## Finding a crystal with a target electron affinity among films that contain nitrogen

This search runs through 8 films that contain nitrogen, one PBEsol calculation in GPAW at a time, until an electron affinity of 3.96 eV, within 0.03 eV, turns up. A prior relaxation with LDA fixes the crystal structures used here.

The table below shows the band gap of every candidate, taken from earlier calculations.

```
candidate,crystal structure,film,band gap (eV)
Si2N2O(010),Cmc2_1,11.0 Å,3.255
Si15P2N18(0001),–,"7 Å, P at the surface",1.327
Si15As2N18(0001),–,"7 Å, As at the surface",1.221
GaInN2(11-20),P3m1,8.3 Å,0.814
Si2GeN4(010),P2_1/m,5.9 Å,1.659
Si15Sb2N18(0001),–,"7 Å, Sb at the surface",1.513
GaInAsN(11-20),R3m,7.1 Å,0.225
Si3N4(0001),–,"7 Å, N at the surface",1.770
```

In earlier results for films that contain nitrogen, candidates whose band gap is larger mostly have an electron affinity that is smaller. This guides which one the search tries.

GaInN2(11-20) goes first, with an electron affinity of 4.58 eV. To bring the value down, we try Si3N4(0001), with a band gap of 1.770 eV, which is larger. It returns 3.79 eV. The last two results, joined by a straight line, suggest a band gap of about 1.564 eV. Among those left, Si15Sb2N18(0001) (1.513 eV) fits best. Its result is 3.55 eV. The value for Si15Sb2N18(0001) moves the wrong way. Other factors besides the band gap are at work, so we keep searching. Since the value lies below the target, we choose Si15As2N18(0001) for its smaller band gap, 1.221 eV. Its result is 3.95 eV. This is the crystal the search is after, found after four runs.